Adjustment of biaxial strain in the (0001) plane to reach the required density of states near the Fermi level of Zr5Al2C3 (R-3m)

Calculations with PBEsol in VASP were run to find the biaxial strain in the (0001) plane that brought the density of states near the Fermi level of Zr5Al2C3 (R-3m) to 0.399 states/eV per atom within 0.005 states/eV per atom. No runs could be made outside the settings -4.5, -3, -1.5 and 0 %.

At 0 %, the initial run yielded 0.300 states/eV per atom.

The initial setting was at one end of the range, and the result was too low. All remaining candidates lay on one side of it. The next run used -1.5 % and gave 0.312 states/eV per atom.

The last step went the right way but not far enough, so the next run was at -3 %. It gave 0.341 states/eV per atom.

The change was in the right direction but too small. A run further on, at -4.5 %, gave 0.401 states/eV per atom.

The tolerance was met, and the search ended here.

Interpolation between the runs placed the exact value of 0.399 states/eV per atom at about -4.45 %.